The question is which biaxial strain in its plane brings the film height of BiSbTe3 (single layer) to 7.13 Å within 0.03 Å. It is answered by runs with PET-OMAD-S in UPET 0.3.1. Runs are possible only at 0, +1.5, +3 and +6 %.

A first calculation at 0 % yields 7.37 Å. At the extreme setting of the first run, the value is too high. This leaves settings on one side only. The search moves to +1.5 %. It gives 7.25 Å. By a straight line through the last two results, the target lies at about +3.0 %. The nearest setting available is +3 %. There the result is 7.12 Å. The result is close enough to the target. No further runs are needed.